**A screen of sheets that contain zinc by ionisation energy**

The target is an ionisation energy of 7.630 eV, within 0.090 eV. There are 10 sheets that contain zinc to choose from. Candidates are calculated one by one, using PBE+D3(BJ) in Quantum ESPRESSO.

Earlier calculations give the band gap of each candidate. The table lists them.

```json
[
  {"candidate": "ZnCl2", "form": "3 layers", "band gap (eV)": 3.97},
  {"candidate": "Zn2PCl", "form": "single layer", "band gap (eV)": 0.18},
  {"candidate": "Mg2ZnCl6", "form": "2 layers", "band gap (eV)": 4.74},
  {"candidate": "ZnSnBr6", "form": "single layer", "band gap (eV)": 1.96},
  {"candidate": "ZnCdBr4", "form": "single layer", "band gap (eV)": 3.34},
  {"candidate": "ZnCdBr2Cl2", "form": "2 layers", "band gap (eV)": 3.30},
  {"candidate": "ZnCd2Cl6", "form": "single layer", "band gap (eV)": 4.05},
  {"candidate": "ZnBi2Se4", "form": "single layer", "band gap (eV)": 0.86},
  {"candidate": "MgZnCl4", "form": "4 layers", "band gap (eV)": 4.45},
  {"candidate": "ZnCd3Cl8", "form": "single layer", "band gap (eV)": 3.97}
]
```

Earlier results cover sheets that contain zinc. In them, the ionisation energy is mostly higher where the band gap is larger. This helps decide which candidate to try. ZnCdBr4 is calculated first. The result is 7.058 eV. That is too low. So the next crystal should have a larger band gap. The choice is ZnCd2Cl6, with a band gap of 4.05 eV. It gives 7.907 eV. The value is too high. The next crystal, ZnCl2, has a smaller band gap: 3.97 eV. It gives 7.680 eV. This crystal meets the target of 7.630 eV. The search is complete.